## Which strain along [001] under uniaxial stress gives HfTiSi2Ge2 (C2) the mean nearest-neighbour distance we want?

Calculations with r2SCAN, run in VASP 6.6.1, are used here to find the strain along [001] under uniaxial stress that brings the mean nearest-neighbour distance of HfTiSi2Ge2 (C2) to 2.6335 Å within 0.0020 Å. Here the choice is restricted: a run can be set up at -1.6, -0.8, 0, +0.8 and +1.6 %, but nowhere else.

Starting at 0 %, the calculation gives 2.6236 Å.

It is well established that stretching a crystal usually moves its atoms apart. Given that the current value is too low, +1.6 % is the natural next choice, and it yields 2.6397 Å.

The last two points, joined by a straight line, suggest about +0.98 %. Taking the nearest setting, +0.8 %, the result is 2.6325 Å.

Close enough: the search is complete.